Finding the strain along [1-100] under uniaxial stress that gives GaN (wurtzite) the wanted volume per atom

Using Tersoff in LAMMPS, we look for the strain along [1-100] under uniaxial stress at which GaN (wurtzite) reaches a volume per atom of 11.44 Å³, allowing 0.01 Å³ either way. Only a fixed set of settings is available for runs, namely -2.4, -1.2, 0, +1.2 and +2.4 %.

The first result, at 0 %, is 11.38 Å³. The value so far is too low. Since stretching a crystal usually gives it more volume, the next setting to try is +2.4 %, and it gives 11.49 Å³.

A linear estimate from the last two runs gives about +1.3 %. The nearest setting we can use is +1.2 %, and it gives 11.44 Å³. This falls inside the tolerance, so the search is finished.